Which of the crystals of space group P3m1 has the wanted density of states near the Fermi level

This section searches 12 crystals of space group P3m1 for a density of states near the Fermi level of 0.284 states/eV per atom, with a tolerance of 0.010 states/eV per atom. The calculations use PBE in GPAW 26.7.0 and proceed candidate by candidate. Before these calculations, the structures were relaxed with rev-vdW-DF2.

The following table gives the known mean atomic mass of each candidate.

<table>
<tr><th>candidate</th><th>mean atomic mass (u)</th></tr>
<tr><td>TiSnTe4</td><td>112.83</td></tr>
<tr><td>GePbSeC</td><td>92.70</td></tr>
<tr><td>TaWTe2Se2</td><td>129.66</td></tr>
<tr><td>Si2Pb3C3</td><td>89.23</td></tr>
<tr><td>GaGe2BiSe5</td><td>90.98</td></tr>
<tr><td>Si3GeSn2C4</td><td>44.23</td></tr>
<tr><td>TaMoSnSe6</td><td>96.60</td></tr>
<tr><td>Pt3Se5S</td><td>112.46</td></tr>
<tr><td>ReWTe3Se</td><td>138.64</td></tr>
<tr><td>ZrWTe3Se</td><td>122.81</td></tr>
<tr><td>ScGe2BiSe5</td><td>88.23</td></tr>
<tr><td>SiGe2C</td><td>46.34</td></tr>
</table>

Earlier work on crystals of space group P3m1 shows a common tendency. Those with the higher mean atomic mass mostly also have the higher density of states near the Fermi level. The next candidate is chosen with this in mind. The first candidate is ScGe2BiSe5. Its density of states near the Fermi level comes out as 0.214 states/eV per atom. This is too low, so a crystal with a higher mean atomic mass comes next. It is GePbSeC, with a mean atomic mass of 92.70 u, and it gives 0.345 states/eV per atom. The next candidate, Si2Pb3C3, has a lower mean atomic mass of 89.23 u, since the last result was too high. It gives 0.196 states/eV per atom. The result falls short of the target. We therefore turn to GaGe2BiSe5, whose mean atomic mass of 90.98 u is higher. Its value is 0.284 states/eV per atom. With this result the target is met within the tolerance. This crystal is the answer, and the search took four runs.